It is to be found which of 11 films that contain indium reaches a surface energy of 0.82 J/m² to within 0.03 J/m². For this, MACE-MPA-0 calculations in MACE are run on one candidate at a time. Earlier calculations provide the mean nearest-neighbour distance of every candidate, as shown below.

| candidate | crystal structure | film | mean nearest-neighbour distance (Å) |
|---|---|---|---|
| Al4InAs2P3(100) | Imm2 | 8.0 Å | 2.388 |
| InAlSb2(11-20) | R3m | 6.7 Å | 2.711 |
| Sc2GaInO6(10-10) | P-3m1 | 11.7 Å | 2.042 |
| InBi(001) | P4/nmm | 20.1 Å | 3.112 |
| CuInS2(110) | I-42d | 3.9 Å | 2.308 |
| YAl2InN4(11-20) | P3m1 | 5.1 Å | 1.933 |
| In3AsPN(11-20) | P3m1 | 4.0 Å | 2.322 |
| ScAl2InO6(010) | P2_1/c | 5.1 Å | 1.862 |
| Ga2InSbAs2(11-20) | P3m1 | 6.4 Å | 2.520 |
| AlInTeC(11-20) | R3m | 3.6 Å | 2.208 |
| MgGaInO4(11-20) | R3m | 8.5 Å | 1.980 |

Earlier results for films that contain indium show that those with a larger mean nearest-neighbour distance mostly have a lower surface energy. This trend is used to guide the choice of candidates. A first calculation was made for InBi(001), giving 0.13 J/m². To bring the result up, a candidate with a smaller mean nearest-neighbour distance is needed. The next calculation is for CuInS2(110), with a mean nearest-neighbour distance of 2.308 Å, and gives 0.34 J/m². Since the result was too low, ScAl2InO6(010) was chosen next for its smaller mean nearest-neighbour distance of 1.862 Å. A value of 0.80 J/m² was obtained. The result matches the target, 0.82 J/m², and this crystal is accepted. The search is completed after three runs.